The biaxial strain in the (001) plane at which MnCdTe2 (Cm) reaches a target effective electron mass

For MnCdTe2 (Cm), we search for the biaxial strain in the (001) plane at which the effective electron mass equals 0.162 mₑ within 0.004 mₑ. All runs use r2SCAN in VASP. The set of possible settings consists of -2, 0, +1 and +2 % and nothing in between.

The first run, at 0 %, gives 0.183 mₑ. The value is too high. A single run cannot show the direction, so a second run at −2 % follows and gives 0.906 mₑ. The last step went the wrong way, so we try +1 %, on the other side. It gives 0.171 mₑ. The value approaches the target without reaching it, so we run at +2 %. The result is 0.162 mₑ. The result meets the target 0.162 mₑ within the tolerance, and we stop here after four runs.